The mean nearest-neighbour distance is calculated with PBE in SIESTA 5.4.2 for one candidate at a time, until one of 13 crystals that contain gallium gives 2.635 Å within 0.030 Å.

The candidates are listed with their known mean atomic mass.

| candidate | structure | mean atomic mass (u) |
|---|---|---|
| ScGa2InO6 | R3 | 39.5 |
| Ga6BSb7 | R3m | 91.5 |
| Al4Ga2As5N | P3m1 | 53.0 |
| YGaN2 | I4_1/amd | 46.7 |
| AlGaIn2SeS5 | P1 | 56.6 |
| AlGaSbP3 | P3m1 | 51.9 |
| SrGa2Sn2 | Imm2 | 92.9 |
| GaInCu2O4 | P-3m1 | 47.0 |
| Li3Al2GaO6 | C2/m | 20.0 |
| Cs2GaBSe6 | P2_1 | 82.0 |
| GaInN2 | P-6m2 | 53.1 |
| AlGa5Sb3P3 | R3 | 69.5 |
| Hf4ZnAl4Ga2Ag | P-1 | 94.5 |

In choosing among the candidates, use is made of the observation that, for crystals that contain gallium, a higher mean atomic mass mostly goes with a larger mean nearest-neighbour distance.

GaInN2 is calculated first, giving 2.091 Å.

Since the value is too low, SrGa2Sn2 is calculated next for its higher mean atomic mass of 92.9 u. The result is 2.916 Å.

A straight line through the last two points meets the target at a mean atomic mass of about 79.3 u. The nearest remaining crystal is Cs2GaBSe6 (82.0 u), which gives 2.535 Å.

From a straight line through the two latest results, a mean atomic mass of about 84.9 u is expected. Of the remaining crystals, Ga6BSb7 (91.5 u) is nearest, giving 2.615 Å.

The search ends with Ga6BSb7, whose value of 2.615 Å meets the target of 2.635 Å after four runs.